The target is a density of 7.23 g/cm³, with a tolerance of 0.10 g/cm³. There are 12 crystals of space group C2/m that contain nitrogen to choose from. We calculate them one at a time, with PET-OMat-S in UPET. The mean atomic mass does not need to be calculated. The table below gives it for every candidate.

| candidate | mean atomic mass (u) |
|---|---|
| SiGe4PbN8 | 45.6 |
| Ti6CN5 | 30.8 |
| Sc2BN3 | 23.8 |
| Sc4Al3N7 | 25.6 |
| ScAlGa6N8 | 37.6 |
| Nb3Cr2N5 | 45.3 |
| Y2Sc3N5 | 38.3 |
| Y3Sc4N7 | 38.9 |
| HfTiCN | 63.1 |
| CdHg2C3N6 | 52.8 |
| Y2ScGaN4 | 43.6 |
| Nb4AlN5 | 46.9 |

For crystals of space group C2/m that contain nitrogen, a higher mean atomic mass mostly goes with a higher density. Earlier results show this. It helps us pick the next candidate.

The first candidate is HfTiCN. Its density comes out as 9.44 g/cm³.

The result is above what we want. We turn to Nb4AlN5, which has a lower mean atomic mass of 46.9 u. Its calculation gives 7.38 g/cm³.

A straight line through the last two results puts the target at a mean atomic mass of about 45.7 u. Of the remaining candidates, SiGe4PbN8 comes nearest (45.6 u), and it gives 6.96 g/cm³.

This search ends without finding the wanted crystal. The results so far narrow the mean atomic mass down to a range. The search rule narrows it in the same way. That range runs from 45.6 u to 46.9 u. No untried candidate has a mean atomic mass inside it. The closest we came was Nb4AlN5, at 7.38 g/cm³.